The aim is to identify which of 11 crystals that contain bismuth has a bulk modulus of 34.3 GPa, within 1.0 GPa. The bulk modulus is calculated for one candidate at a time with PET-OMat-S+D3(BJ) in UPET 0.3.1.

Earlier calculations provide the formation energy for every candidate, as shown below.

```
candidate    structure  formation energy (eV/atom)
Bi2SeSCl2       Pmc2_1                     -0.8198
Sc2BiSbTe6          Pm                     -0.6880
NbBiI8            C2/m                     -0.7019
Bi4TeSe3S2          Cm                     -0.3565
Bi3SbI12            R3                     -0.7596
Bi2Sb2Se3S3        R3m                     -0.3508
BiSbS2            P3m1                     -0.3493
Bi4SeS3Cl4          Pm                     -0.8386
Al3GaBi2Sb2         C2                      0.0584
Bi3SbTe6          C2/m                     -0.2000
CaMg2BiP          P3m1                     -0.6931
```

In earlier results for crystals that contain bismuth, the formation energy and the bulk modulus mostly rise together: a higher formation energy goes with a higher bulk modulus. This trend is used in selecting the next candidate. Al3GaBi2Sb2 was calculated first and yielded 47.0 GPa. To bring the value down, the search moved to a lower formation energy: Bi3SbTe6, with -0.2000 eV/atom, gave 37.5 GPa. Joining the last two results by a straight line, the target corresponds to a formation energy of approximately -0.2870 eV/atom. The calculation for BiSbS2, the nearest remaining candidate at -0.3493 eV/atom, gave 39.4 GPa. The result for BiSbS2 moved away from the target, contrary to the rule of thumb, so the formation energy is evidently not the only factor. The search continues. Since the value was above the target, Bi4TeSe3S2 was tried next, with a lower formation energy of -0.3565 eV/atom. The result was 34.5 GPa. This crystal reproduces 34.3 GPa within the tolerance and is therefore the one that was looked for.